Which of these 10 crystals of three elements comes to a minimum direct gap of 1.8 eV, within 0.1 eV? Each is calculated in turn with PW91 using ABINIT. Previous calculations supply the following values of formation energy:

| candidate | structure | formation energy (eV/atom) |
|---|---|---|
| Na3SI | Pm-3m | -1.1912 |
| PbTiO3 | P4mm | -2.3577 |
| Na3SI | R3m | -1.1912 |
| KCuCl2 | P4/mmm | -0.9294 |
| ScNbO4 | P-4m2 | -2.9848 |
| PbTiO3 | cubic perovskite | -2.3214 |
| Zn2TeSe | P-4m2 | -0.5768 |
| Zn2TeSe | P3m1 | -0.5666 |
| NbAlO4 | P-4m2 | -2.6643 |
| NaCuCl2 | P4/mmm | -1.0195 |

The choice of candidate follows a pattern seen earlier for crystals of three elements. Where the formation energy is higher, the minimum direct gap is mostly smaller.

We begin with KCuCl2. Its minimum direct gap comes out as 0.8 eV.

Since the value falls short of the target, PbTiO3 (cubic perovskite) follows, with a lower formation energy of -2.3214 eV/atom. It yields 1.7 eV.

With a value this close to the target of 1.8 eV, this crystal is the answer, found after two runs.